Finding the pressure that gives H6C14SN2OF2 (P-1) a wanted lattice parameter b

The aim is to find the pressure at which H6C14SN2OF2 (P-1) has a lattice parameter b of 7.5089 Å, to within 0.0200 Å. Runs are made with PET-MAD-S 1.6+D3(BJ) in UPET 0.3.1. Only the following settings can be run: 0, 1, 2, 3 and 4 GPa.

We start at 3 GPa and obtain 7.3719 Å.

The value so far is too low. Since pressure usually shortens the lattice parameters, the next setting should lie on the side that corrects this, so the next run uses 1 GPa. It gives 7.5516 Å.

Between 1 GPa and 3 GPa the value passes the target, so the next setting is 2 GPa. The result is 7.4521 Å.

The best that the available settings offer is 1 GPa, with 7.5516 Å, and that is still outside the tolerance. The target 7.5089 Å lies between the results for the neighbouring settings 1 GPa and 2 GPa. A straight line through those two results crosses the target at about 1.4 GPa.